Which of 9 crystals that contain scandium has a band gap of 0.92 eV, within 0.10 eV? We calculate the band gap for one candidate at a time, using r2SCAN in the unnamed plane-wave code. Earlier calculations give the mean nearest-neighbour distance of each candidate. The table below lists these values.

| candidate | structure | mean nearest-neighbour distance (Å) |
|---|---|---|
| YSc3N | Pm-3m | 2.5150 |
| ScAlO3 | Pnma | 1.8379 |
| Y3Sc4N7 | R3m | 2.3244 |
| Sc4AlGaN6 | C2 | 2.1505 |
| ScCrO3 | R3c | 1.9919 |
| Sc2AlGaN4 | Cm | 2.1073 |
| ScIn4SbAs5N | P3m1 | 2.5334 |
| Sc4GaN5 | R-3m | 2.2149 |
| YSc2Ga2N5 | Imm2 | 2.1774 |

We can make use of earlier results for crystals that contain scandium. In those, the mean nearest-neighbour distance and the band gap mostly move in opposite directions, so a larger mean nearest-neighbour distance points to a smaller band gap.

1. We begin with Sc2AlGaN4. Its band gap comes out as 1.41 eV.
2. The value is above the target. We therefore choose YSc2Ga2N5, which has a larger mean nearest-neighbour distance of 2.1774 Å, and obtain 1.26 eV.
3. A linear estimate from the last two results points to a mean nearest-neighbour distance of about 2.3363 Å. Among the remaining crystals, Y3Sc4N7 is closest at 2.3244 Å, and it yields 0.36 eV.
4. A straight line through the last two results puts the target at a mean nearest-neighbour distance of about 2.2329 Å. Of the crystals left, Sc4GaN5 comes nearest, with 2.2149 Å. It gives 0.74 eV.

Let us take stock. The results so far, combined with the rule that guided our choices, say that the crystal we seek should have a mean nearest-neighbour distance between 2.1774 Å and 2.2149 Å. Checking the list of untried candidates, we find none in this range. The search therefore ends without a find. For comparison, the closest value seen across four runs was 0.74 eV, for Sc4GaN5.